# Search over pressure for a chosen maximum atomic spin moment of Mn2AsBr (P3m1)

I looked for the pressure that gives Mn2AsBr (P3m1) a maximum atomic spin moment of 3.620 μB, allowing 0.020 μB either way. The calculations use rVV10 in VASP. The available runs cover 0, 1, 2, 3 and 4 GPa and nothing in between.

At 3 GPa the result is 3.331 μB. That is too low, and one run does not tell me which way to go, so I try 1 GPa next. It gives 3.543 μB. A straight line through the last two runs reaches the target at about 0.3 GPa. The nearest setting available is 0 GPa, which gives 3.628 μB. This lies close enough to the target of 3.620 μB, and I stopped after three runs.

Each run discussed in this entry appears in the following table, in the order it was made.

```
pressure (GPa)  max. spin moment of an atom (μB)
3                                          3.331
1                                          3.543
0                                          3.628
```